Using PET-OMat-S in UPET, we look for the biaxial strain in the (0001) plane that brings the volume per atom of Zn2GaInO5 (P6_3/mmc) to 12.05 Å³, within 0.03 Å³. We can run calculations at -1.5, 0, +1.5 and +3 % and at no other settings.

At +3 %, the first value obtained is 12.67 Å³. The value so far is too high. Since stretching a crystal usually gives it more volume, the next run moves to +1.5 %, which gives 12.47 Å³. A linear estimate from the last two runs gives about −1.7 %. The nearest setting we can use is −1.5 %, and it yields 12.06 Å³. This meets the target of 12.05 Å³ within the tolerance, so no further runs are needed.